At which pressure does the volume per atom of TiAl (P4/mmm) come to 16.1 Å³, within 0.1 Å³? I answered this with calculations using PBEsol in the unnamed code. Only -2, -1, 0, 0.9, 2.1, 4.5, 9, 15, 22.5 and 30 GPa can be used as settings.

At 0 GPa, the first calculation yields 15.8 Å³. I found the value to be too low. As pressure lowers the volume per atom, the next setting to try was -2 GPa, and it gave 16.1 Å³. This is within the tolerance of the target, so I stopped the search here.